# Determination of the pressure at which LiNbSe3 (R-3c) attains a target volume per atom

The question addressed was at which pressure the volume per atom of LiNbSe3 (R-3c) attains 21.3 Å³, within 0.1 Å³. It was answered by PBEsol calculations performed with VASP 6.6.1. No runs can be carried out except at 0, 1, 2 and 4 GPa.

A first calculation was made at 0 GPa, yielding 22.0 Å³. A value that is too high has been obtained up to this point. Since pressure lowers the volume per atom, the setting 2 GPa is selected next, and the result is 21.3 Å³. This lies within the tolerance, and the search is ended.